10 crystals that contain tin are candidates. Target density of states near the Fermi level: 0.53 states/eV per atom, within 0.02 states/eV per atom. Each is calculated in turn with PBE+D3(BJ) in VASP. Relaxation of the structures was done earlier, with PBEsol. Each candidate with its known mean atomic mass:

| candidate | mean atomic mass (u) |
|---|---|
| Ca3La3Sn2 (Pmmm) | 96.80 |
| La3Sn7 (Cmmm) | 124.77 |
| SiSn3 (P3m1) | 96.05 |
| GeSn2Pb3 (Imm2) | 155.27 |
| Al2Sn (P6_222) | 57.56 |
| SnPb (F222) | 162.95 |
| ZnCd2SnO4 (P3m1) | 59.11 |
| SiGe2Sn (R3m) | 73.01 |
| Cu3Sn (Pmmn) | 77.34 |
| SnGeSiC (P3m1) | 57.86 |

In earlier results for crystals that contain tin, the density of states near the Fermi level is mostly higher when the mean atomic mass is higher. This is used to pick candidates.

First candidate: Al2Sn, density of states near the Fermi level 0.46 states/eV per atom. The value lies below the target, and a candidate with a higher mean atomic mass is taken: SiGe2Sn (73.01 u), which gives 0.05 states/eV per atom. With SiGe2Sn the result moved away from the target. So mean atomic mass is not all that counts, and the search continues. To bring the value up, GeSn2Pb3 is chosen (mean atomic mass 155.27 u, higher). Result: 0.19 states/eV per atom. The result is too low, so SnPb follows, its mean atomic mass higher at 162.95 u. Result 0.54 states/eV per atom. This is the crystal sought, found after four runs.